Tuning the strain along [010] under uniaxial stress to reach a chosen volume per atom for Na3MnPCO7 (P2_1/m)

Task: find the strain along [010] under uniaxial stress that gave Na3MnPCO7 (P2_1/m) a volume per atom of 12.62 Å³, to within 0.01 Å³. The calculations were done with MACE-MPA-0 in MACE 0.3.16. Runs could be carried out only at -1.6, -0.8, 0, +0.8 and +1.6 %, so the search was restricted to these settings.

Starting at 0 %, we found 12.56 Å³.

At this stage the value was too low. It is known that stretching a crystal usually gives it more volume. The search therefore continued with +0.8 %, and the result was 12.62 Å³.

This was within the tolerance of the target, and the search ended after two runs.